The strain along [110] under uniaxial stress at which the volume per atom of Cs2TeCl6 (Fm-3m) reaches 32.43 Å³ within 0.01 Å³ is sought. It is determined by PET-MAD-S 1.6 calculations with UPET. Results can be obtained at -1.5, -1, -0.5 and 0 % and at no intermediate or additional settings.

The calculation at 0 % yields 32.59 Å³. It is known that stretching a crystal usually gives it more volume. With the current value too high, -0.5 % was therefore chosen next, and 32.50 Å³ was obtained. Linear estimation from the last two runs gives about -0.89 %. The run is made at -1 %, the closest available, with the result 32.43 Å³. Since the target is reached within the tolerance, the search is complete.